Which of 12 crystals that contain aluminium has a minimum direct gap of 1.21 eV, within 0.05 eV? Calculations with rSCAN in GPAW are run for one candidate at a time. The atomic positions and cell shapes had been optimised with PBEsol in advance.

The table below lists the candidates together with their mean atomic mass, which is already known.

| candidate | mean atomic mass (u) |
|---|---|
| Sc2AlGaO6 (R3) | 28.3 |
| InAlSb2 (P-4m2) | 96.3 |
| ZnAl2Se4 (spinel) | 62.2 |
| Al4AsP3 (P-4m2) | 34.5 |
| AlGa3AsP3 (P3m1) | 50.5 |
| Al3InP4 (P-43m) | 40.0 |
| Al3InAs4 (P-43m) | 61.9 |
| Al3As2P (Imm2) | 43.6 |
| Al3InSb4 (P-43m) | 85.4 |
| AlInSbAs (Pmm2) | 84.6 |
| AlInAs2 (P-4m2) | 72.9 |
| AlGaIn2Se6 (Cm) | 80.0 |

Earlier work on crystals that contain aluminium links the mean atomic mass to the minimum direct gap inversely. Where the mean atomic mass is higher, the minimum direct gap mostly falls. This guides the selection.

1. First, AlGa3AsP3 is examined. Its minimum direct gap is 1.51 eV.
2. The target lies below this value. The next crystal should have a higher mean atomic mass, and Al3InAs4, at 61.9 u, is chosen. Its result is 1.86 eV.
3. The rule of thumb fails for Al3InAs4, whose result lies further from the target. Other factors besides the mean atomic mass must play a role. The search proceeds. Since the result is too high, a candidate with a higher mean atomic mass is chosen. AlInAs2 has a mean atomic mass of 72.9 u and gives 1.18 eV.

This crystal meets the target of 1.21 eV within the tolerance. Three runs were needed in total.